Finding the biaxial strain in the (0001) plane that gives Ga4TeSeS2 (P3m1) a chosen density

In this example we want to find the biaxial strain in the (0001) plane at which the density of Ga4TeSeS2 (P3m1) comes to 4.932 g/cm³, within 0.010 g/cm³. We answer this with calculations using PBE+D3(BJ) in VASP. Only -3, -2, -1 and 0 % are available as settings for the runs, and any answer must be chosen from among them.

At 0 %, the starting point of the search, the result is 4.704 g/cm³. Because the current value is too low, we need to push it the other way. Here a basic physical fact helps: stretching a crystal usually lowers its density. Following it, we choose -2 % and obtain 4.852 g/cm³.

From a linear estimate based on the latest two runs, the target should be reached at about -3.1 %. We choose -3 % as the nearest setting and obtain 4.928 g/cm³. The result lies within the tolerance, which means the search is finished. Reaching 4.932 g/cm³ took three runs.